We have 12 crystals that contain selenium. We want one whose formation energy is -0.18 eV/atom, give or take 0.03 eV/atom. Candidates are calculated one by one with PBEsol in GPAW.

The mean atomic mass of each candidate is known in advance. Here it is.

| candidate | structure | mean atomic mass (u) |
|---|---|---|
| ZrSnSe4 | Cmmm | 87.64 |
| ZnHg2TeSe2 | Immm | 125.35 |
| Mg3Zn3TeSe3S2 | Pm | 58.14 |
| TaVSe5 | I4mm | 89.54 |
| AuBiSeO | R3m | 125.23 |
| Mg2SeS | Cm | 39.91 |
| Sb2As2Te5Se | Cm | 111.03 |
| LiBiSe2 | R-3m | 93.47 |
| ZnCu2SnSeS3 | P1 | 60.79 |
| MgSnSe2 | R-3m | 75.24 |
| GaIn2Cu3Se3S3 | P31m | 68.59 |
| Ge2SnPbSe2S2 | P1 | 86.65 |

We use a rule from earlier results for crystals that contain selenium. A higher mean atomic mass usually comes with a higher formation energy. This guides the choice.

ZrSnSe4 comes first. Its formation energy is -0.68 eV/atom. That is too low. So we pick a crystal with a higher mean atomic mass: ZnHg2TeSe2, whose mean atomic mass is 125.35 u. It gives -0.16 eV/atom. This is the crystal we were looking for.